The question is which of 11 crystals that contain lithium has a mean nearest-neighbour distance of 1.7176 Å, within 0.0200 Å. The mean nearest-neighbour distance is calculated with PBEsol in SIESTA 5.4.2, one candidate at a time.

Each candidate's mean atomic mass is known beforehand and listed here.

| candidate | structure | mean atomic mass (u) |
|---|---|---|
| LiNbO3 | R-3 | 29.6 |
| LiPt | CsCl type | 101.0 |
| Li2AlBS4 | I-4 | 22.5 |
| Na2LiRh3O6 | C2/m | 38.1 |
| Li2NbF6 | P-31m | 24.5 |
| LiY2Pt | Heusler | 95.0 |
| Li6BiAsO8 | P2 | 28.3 |
| Li3PO4 | I-42m | 14.5 |
| Li2AgF3 | I4/mmm | 29.8 |
| CaLi2Ta2O7 | I4/mmm | 44.0 |
| Li2S | antifluorite | 15.3 |

Among crystals that contain lithium, a higher mean atomic mass has mostly gone with a larger mean nearest-neighbour distance in earlier results. That guided the choice here.

Li2NbF6 comes first. The calculation gives 1.9972 Å.

Above the target. Li3PO4 has a lower mean atomic mass, 14.5 u, and gives 1.7172 Å.

That meets the target of 1.7176 Å, and the search stops after two runs.